At which pressure does the density of NiPdPt2Si4 (Pm) come to 9.78 g/cm³, within 0.04 g/cm³? We answer this with calculations using PBE in VASP. We restrict the calculations to the settings 0, 4, 8, 12 and 16 GPa, since the setup admits no others.

We begin with a run at 0 GPa. It gives 9.53 g/cm³. The current value is too low. Since pressure raises the density, the search moves to 8 GPa, which gives 9.96 g/cm³. From a linear estimate through the last two points, the target lies at about 4.7 GPa. At the nearest setting, 4 GPa, we find 9.75 g/cm³. This lies within the tolerance, and the search ends after three runs.

Below we list the runs described so far, one row per run, in order of execution.

| pressure (GPa) | density (g/cm³) |
|---|---|
| 0 | 9.53 |
| 8 | 9.96 |
| 4 | 9.75 |